This search goes through 12 crystals of space group Pmn2_1 that contain sulfur looking for a formation energy of −0.971 eV/atom (tolerance 0.060 eV/atom). Each candidate is calculated on its own, using SevenNet-0 in SevenNet.

For guidance, the mean atomic mass of each candidate, already known:

| candidate | mean atomic mass (u) |
|---|---|
| CdHgS2 | 94.3 |
| Pb2SeS | 131.4 |
| PbSO4 | 50.5 |
| CaSO4 | 22.7 |
| Ni2W2CS | 88.2 |
| TaNb2SbC2S2 | 72.1 |
| Co2W2CS | 88.3 |
| ZnCd2TeSeS | 88.1 |
| Cu2HgSnS4 | 71.8 |
| HgSO4 | 49.4 |
| MgZn3S4 | 43.6 |
| In2SeS | 85.2 |

In earlier results for crystals of space group Pmn2_1 that contain sulfur, those with a higher mean atomic mass mostly showed a higher formation energy. So we lean on the mean atomic mass when choosing. Run 1 is CdHgS2, and the formation energy comes out as −0.381 eV/atom. Too high, so we chose Cu2HgSnS4, with a lower mean atomic mass of 71.8 u. It gives −0.303 eV/atom. The result for Cu2HgSnS4 goes against the guide, so there is more at play than mean atomic mass. We keep going. Since the value exceeds the target, the next candidate is MgZn3S4, whose mean atomic mass is lower at 43.6 u. Its result is −0.953 eV/atom. This one fits −0.971 eV/atom within the tolerance, so the search ends here after three runs.